Using PBE in GPAW, we calculate the maximum gap near the Fermi level of one candidate after another from 12 point defects in crystals that contain arsenic until one comes within 0.040 eV of 0.497 eV. Each candidate's change in volume per atom, known from earlier work of this kind, is given in the table that follows.

| candidate | crystal structure | defect | change in volume (%) |
|---|---|---|---|
| Li4Zn4As3P | P-43m | Te-doped, cell of 24 atoms | 4.859 |
| Al3AsP2 | Cm | 12.5% S | -0.431 |
| Ba4MgZnAs4 | I222 | 12.5% Cs | 1.661 |
| Al4InAs2P3 | R3m | C-doped, cell of 30 atoms | -3.469 |
| AlAs | zinc blende | S-doped, cell of 32 atoms | -0.920 |
| Al2B3As5 | C2 | 11.1% Ge | 3.321 |
| NaAlAsI | Fmmm | 12.5% Se, +1% biaxial strain in the (010) plane | -0.686 |
| AlGaSbAs | R3m | Pb-doped, cell of 28 atoms | 2.977 |
| Cu3AsS4 | Pmn2_1 | P-doped, cell of 32 atoms | -1.399 |
| Al3SbAs2 | I-4m2 | Sn-doped, cell of 30 atoms | 0.170 |
| K2AgAs | Cmcm | 12.5% Sn | 2.327 |
| Al2GaBAs4 | Pm | Ge-doped, cell of 32 atoms | 3.402 |

Since earlier results for point defects in crystals that contain arsenic show the maximum gap near the Fermi level mostly to be smaller when the change in volume per atom is larger, the candidates are chosen with this in mind. First, Al3AsP2 with 12.5% S is calculated, giving 1.299 eV. Since the value exceeds the target, the next candidate should have a larger change in volume per atom. This is Te-doped Li4Zn4As3P, at 4.859 %, which yields 0.479 eV. This is the crystal that was sought, so the search stops after two runs.